Here are 13 films that contain magnesium. We want one whose surface energy comes to 0.77 J/m², within 0.01 J/m². Candidates are calculated one after another with MEAM in LAMMPS. Earlier calculations already give the mean nearest-neighbour distance of each candidate. The table below lists them.

| candidate | crystal structure | film | mean nearest-neighbour distance (Å) |
|---|---|---|---|
| MgAl7(11-20) | R-3m | 4.3 Å | 2.753 |
| CaMg2(10-10) | P6_3/mmc | 10.8 Å | 3.194 |
| CaMg(100) | Cmmm | 5.9 Å | 3.337 |
| Li5Mg(11-20) | P-6m2 | 6.1 Å | 2.928 |
| LiMg(110) | CsCl type | 4.8 Å | 3.055 |
| MgAl4(10-11) | R-3m | 7.6 Å | 2.819 |
| Li2Mg(100) | Cmcm | 4.9 Å | 3.033 |
| Li3Mg2(001) | C2/m | 8.9 Å | 2.871 |
| MgAl2(11-20) | P-3m1 | 7.4 Å | 2.802 |
| Li4Mg(100) | C2/m | 13.7 Å | 2.857 |
| LiMg2(0001) | P6_3/mmc | 7.6 Å | 3.038 |
| MgAl(10-10) | R-3m | 5.3 Å | 2.898 |
| MgAl5(010) | C2/m | 8.8 Å | 2.786 |

For films that contain magnesium, the mean nearest-neighbour distance and the surface energy tend to move in opposite directions. Earlier results show that a larger mean nearest-neighbour distance mostly means a lower surface energy. The search follows that hint. First up is CaMg(100), with a result of 0.62 J/m². The result falls short. We turn to a crystal with a smaller mean nearest-neighbour distance: LiMg(110), at 3.055 Å. Its result is 0.52 J/m². The result for LiMg(110) moved away from the target, against the rule of thumb. So the mean nearest-neighbour distance is not all that counts. The search goes on. For MgAl7(11-20), chosen for its smaller mean nearest-neighbour distance of 2.753 Å after a result that was too low, the calculation gives 0.76 J/m². That result is close enough to the target of 0.77 J/m². The search ends with this crystal.